Target: an ionisation energy of 5.8 eV, within 0.1 eV, among 14 films with (001) faces. Each candidate is calculated separately with PBEsol in VASP 6.6.1. For each candidate, the mean nearest-neighbour distance from earlier calculations is as follows.

```json
[
  {"candidate": "KSbF6(001)", "crystal structure": "Fm-3m", "film": "13.6 Å", "mean nearest-neighbour distance (Å)": 1.99},
  {"candidate": "V4GaS8(001)", "crystal structure": "F-43m", "film": "4.8 Å", "mean nearest-neighbour distance (Å)": 2.27},
  {"candidate": "TiGe2O6(001)", "crystal structure": "C2", "film": "5.8 Å", "mean nearest-neighbour distance (Å)": 1.72},
  {"candidate": "BaLaScHfO6(001)", "crystal structure": "–", "film": "9 Å, Sc at the surface", "mean nearest-neighbour distance (Å)": 2.11},
  {"candidate": "NaReO4(001)", "crystal structure": "I4_1/a", "film": "11.5 Å", "mean nearest-neighbour distance (Å)": 1.87},
  {"candidate": "PtS2(001)", "crystal structure": "Pnnm", "film": "3.7 Å", "mean nearest-neighbour distance (Å)": 2.14},
  {"candidate": "CoSbS(001)", "crystal structure": "P2_13", "film": "5.8 Å", "mean nearest-neighbour distance (Å)": 2.25},
  {"candidate": "ZnSb2O6(001)", "crystal structure": "P4_2/mnm", "film": "14.0 Å", "mean nearest-neighbour distance (Å)": 1.97},
  {"candidate": "Ba2PbO4(001)", "crystal structure": "I4/mmm", "film": "13.3 Å", "mean nearest-neighbour distance (Å)": 2.31},
  {"candidate": "PbSe(001)", "crystal structure": "–", "film": "9 Å, Pb at the surface", "mean nearest-neighbour distance (Å)": 2.96},
  {"candidate": "MgTiO3(001)", "crystal structure": "C2/m", "film": "12.7 Å", "mean nearest-neighbour distance (Å)": 1.90},
  {"candidate": "CaMgO4(001)", "crystal structure": "P2_1/c", "film": "10.3 Å", "mean nearest-neighbour distance (Å)": 1.73},
  {"candidate": "PdPtSe4(001)", "crystal structure": "P2_1/c", "film": "8.9 Å", "mean nearest-neighbour distance (Å)": 2.38},
  {"candidate": "Al2SiO5(001)", "crystal structure": "Cmcm", "film": "4.5 Å", "mean nearest-neighbour distance (Å)": 1.74}
]
```

For films with (001) faces, earlier results indicate that the ionisation energy is mostly lower when the mean nearest-neighbour distance is larger. This is used to select candidates.

1. First, PbSe(001) is calculated, giving 4.6 eV.
2. Too low. Moving to a smaller mean nearest-neighbour distance, PdPtSe4(001) (2.38 Å) is calculated next and gives 4.8 eV.
3. Below target, so the next choice is PtS2(001), with a smaller mean nearest-neighbour distance of 2.14 Å. It yields 4.8 eV.
4. Since the result falls short of the target, the search turns to MgTiO3(001), whose mean nearest-neighbour distance is smaller, at 1.90 Å. Its result is 6.6 eV.
5. Linear estimate from the last two points: target at a mean nearest-neighbour distance of about 2.01 Å. Closest remaining candidate: KSbF6(001), at 1.99 Å. Result: 9.6 eV.
6. With KSbF6(001), the result moved away from the target instead of toward it. The mean nearest-neighbour distance alone does not decide, and the search is continued. Since the result exceeds the target, the search turns to BaLaScHfO6(001), whose mean nearest-neighbour distance is larger, at 2.11 Å. Its result is 5.9 eV.

This meets the target within the tolerance, and the search among the crystals ends here.